The search covers 13 crystals of four elements, with the goal of an effective hole mass of 0.480 mₑ to within 0.050 mₑ. Candidates are calculated one by one with r2SCAN as implemented in the unnamed plane-wave code. The atomic positions and cell shapes were optimized in advance with another method, PBEsol.

For each candidate, the band gap has already been calculated. These values are given in the table that follows.

```
candidate    structure  band gap (eV)
Zr2Hf2SnO10       R-3m            3.4
Al2Ga4AsP5        Pmm2            1.7
LaLuAl2O6       P4/nbm            4.0
SrCaZr2O6        I-42m            4.4
Ag2As2Se3S3         Cm            0.5
KScTi2O6          Amm2            2.9
InCo4AuSe8       F-43m            0.3
Ca2ZrHfS6       Pmc2_1            0.8
MgZn4Se4S          R3m            2.1
LaAl2BiO6       P4/nbm            3.4
Zr2Hf2GeO10       R-3m            2.9
Sc2Al3GaN6        C2/m            2.2
AlGaIn2O6           Cm            2.1
```

The choice is guided by earlier results for crystals of four elements, in which a larger band gap was mostly accompanied by a larger effective hole mass. The search begins with AlGaIn2O6, and the calculation gives 2.300 mₑ. The value exceeds the target. The next choice is InCo4AuSe8, which has a smaller band gap of 0.3 eV, and the calculation gives 0.494 mₑ. This crystal meets the target of 0.480 mₑ within the tolerance, and the search ends after two runs.